This search looks for the biaxial strain in the (001) plane that brings the strain normal to the plane of SnPbTe2 (Pmma) to -1.062 %. A deviation of up to 0.100 % is accepted. All runs use r2SCAN in VASP. Only the settings -1, -0.5, +0.5 and +1 % were available for the runs.

A first calculation at +0.5 % returns -0.559 %.

The result so far is too high. It is known that a crystal that is stretched in a plane usually gets thinner across it. The next run therefore uses +1 %. It gives -1.104 %.

This is close enough to the target value of -1.062 %. The search therefore ends.